Among 12 crystals of space group R3m, one with a minimum optical phonon frequency of 46.17 cm⁻¹, within 6.00 cm⁻¹, is sought. Candidates are calculated one at a time with r2SCAN in VASP 6.6.1. Earlier calculations supply the bulk modulus for all candidates, which are listed here.

\begin{tabular}{lr}
\hline
candidate & bulk modulus (GPa) \\
\hline
InBSbP & 76.73 \\
Cd2TeS & 43.03 \\
AlInSbP & 60.77 \\
Si6GeSn & 84.49 \\
Si6SnPb & 73.58 \\
KNbO3 & 126.15 \\
In2SbAs & 48.87 \\
MgCd3Se2S2 & 55.34 \\
Hg2TeSe & 44.03 \\
MgGeN2 & 147.47 \\
Cd2TeSe & 45.36 \\
HgCdSe2 & 50.74 \\
\hline
\end{tabular}

Earlier results for crystals of space group R3m link bulk modulus and minimum optical phonon frequency: where the bulk modulus is higher, the minimum optical phonon frequency is mostly higher. This rule guides the search.

1. HgCdSe2 comes first. Its minimum optical phonon frequency is 24.39 cm⁻¹.
2. The value falls short, so the next candidate has a higher bulk modulus: AlInSbP (60.77 GPa), giving 55.12 cm⁻¹.
3. A linear estimate puts the target near a bulk modulus of 57.85 GPa, so MgCd3Se2S2, the nearest remaining at 55.34 GPa, comes next. The result is 28.77 cm⁻¹.

Going by the results so far and the rule that guided the search, the wanted crystal should have a bulk modulus between 55.34 GPa and 60.77 GPa. None of the untried candidates lies in that range, so the search ends here. The closest result came from AlInSbP, with 55.12 cm⁻¹.